At which strain along [100] under uniaxial stress does the minimum direct gap of SiGeO4 (Cmmm) reach 3.014 eV, within 0.008 eV? Calculations with PBEsol in VASP are used to find out. Runs can be done only at -1.5, -0.75, 0, +0.75 and +1.5 %, and at no other settings.

First up is 0 %, giving 3.040 eV. Since the result is above the target and one run cannot show the way, the next run is at -1.5 %. It comes out at 3.120 eV.

By a linear estimate from the last two points, the target sits at about +0.49 %. The run at +0.75 %, the closest available, gives 2.999 eV. None of the available settings works. Results for 0 % and +0.75 % lie on either side of 3.014 eV, and there is no setting in between. Of the two, +0.75 % is closer at 2.999 eV, and a straight-line estimate reaches 3.014 eV at about +0.48 %.